We look for a band gap of 1.348 eV, within 0.100 eV, among 13 crystals of space group R3. One crystal is calculated at a time. The method is PBEsol, and the program is Quantum ESPRESSO.

Earlier calculations give the formation energy for every candidate. They are listed here.

<table>
<tr><th>candidate</th><th>formation energy (eV/atom)</th></tr>
<tr><td>K2NbBiO6</td><td>−1.85</td></tr>
<tr><td>KLiTa2Se6</td><td>−0.73</td></tr>
<tr><td>Hf2ZnGeO6</td><td>−2.56</td></tr>
<tr><td>FeRuBi2O6</td><td>−1.11</td></tr>
<tr><td>Fe3RuPb4</td><td>0.55</td></tr>
<tr><td>Co3IrSi4</td><td>−0.67</td></tr>
<tr><td>Fe2RuBiO6</td><td>−1.10</td></tr>
<tr><td>Y3Sc2In3O12</td><td>−2.88</td></tr>
<tr><td>Li2TaSbO6</td><td>−2.24</td></tr>
<tr><td>ScAlGaBiO6</td><td>−2.41</td></tr>
<tr><td>In3BiO6</td><td>−1.48</td></tr>
<tr><td>VBe2BO6</td><td>−2.39</td></tr>
<tr><td>TaWMoC3</td><td>−0.24</td></tr>
</table>

Among crystals of space group R3, a higher formation energy usually goes with a smaller band gap. The search uses this to pick the next candidate. The first crystal tried is Hf2ZnGeO6, with a band gap of 2.267 eV. The result is above the target. The next candidate should have a higher formation energy. That is K2NbBiO6, at −1.85 eV/atom, which gives 1.303 eV. This matches the target of 1.348 eV within the tolerance. The search ends with this crystal.